Calculations with PBEsol in the unnamed code were used to locate the biaxial strain in the plane normal to [001] at which the shortest interatomic distance of V2AsC (P6_3/mmc) came to 2.074 Å, within 0.002 Å. Only the settings -0.95, -0.37, 0 and +2.26 % were available for the calculations.

At 0 %, the initial run resulted in 2.051 Å. The next step followed from the fact that stretching a crystal usually moves its atoms apart. Given that the value so far was too low, +2.26 % was evaluated and produced 2.073 Å. This met the target of 2.074 Å within the tolerance, completing the search after two runs.